For AlIn2N3 (P3m1), the strain along [0001] under uniaxial stress was sought at which the band gap equalled 1.317 eV to within 0.006 eV. All runs used HSE06@PBE in GPAW. All calculations used structures previously relaxed at the r2SCAN level. No runs could be made outside the settings 0, +0.5, +1 and +1.5 %.

The search started at +0.5 %, which gave 1.277 eV. The result fell short of the target, and a single run did not show which way to go. A second run at 0 % gave 1.319 eV.

The target of 1.317 eV was met at 0 %, with 1.319 eV, after two runs. By interpolating between the runs, 1.317 eV itself corresponded to roughly +0.024 %.